**Searching crystals of space group P-6m2 for a chosen band gap**

The task: find, among 16 crystals of space group P-6m2, a crystal whose band gap equals 3.798 eV to within 0.300 eV. HSE06 calculations in VASP 6.6.1 handle one candidate at a time. We take the crystal structures from an earlier relaxation with r2SCAN.

We start from the known mean atomic mass of all candidates:

```
candidate   mean atomic mass (u)
Cs2TiPCl                    76.0
Y2Te2O                      89.8
ScAlGa2O6                   30.7
Cd3Te2Se                   111.9
In2CdGeO6                   51.1
Cd2Cu2AsP                   76.3
ScAlIn2O6                   39.8
Mg4ZnNi3O8                  29.2
HfSiO4                      45.1
La2HS2F                     60.3
ZrSiO4                      30.6
Ta2Nb2VN5                   66.9
TiSiO4                      23.3
TaNb2N3                     68.1
MgZnO2                      30.4
V2SiS2N2                    31.7
```

We let earlier results guide the choice: for crystals of space group P-6m2, the band gap is mostly smaller where the mean atomic mass is higher.

The search begins with ScAlGa2O6 and obtains 4.354 eV. The value lies above the target, so the next candidate has a higher mean atomic mass: ScAlIn2O6 at 39.8 u, giving 3.877 eV. The result satisfies the target 3.798 eV, so the search ends here. It takes two runs.